The search concerns CuSbS2 (Pnma): which biaxial strain in the (100) plane gives an isotopically pure lattice thermal conductivity at 300 K of 3.7 W/(m K), within 0.1 W/(m K)? It is carried out with PBEsol in the unnamed plane-wave code. Calculations are possible at -2.4, -1.2, 0, +1.2 and +2.4 % and at no other setting.

A first run at 0 % gives 3.3 W/(m K). The result falls short of the target. To learn the direction, a second run is made at +2.4 %. It gives 2.4 W/(m K).

The last two runs, joined by a straight line, point to about −1.1 %. At −1.2 %, the nearest available, 3.7 W/(m K) is obtained. This is within the tolerance of the target, and the search ends.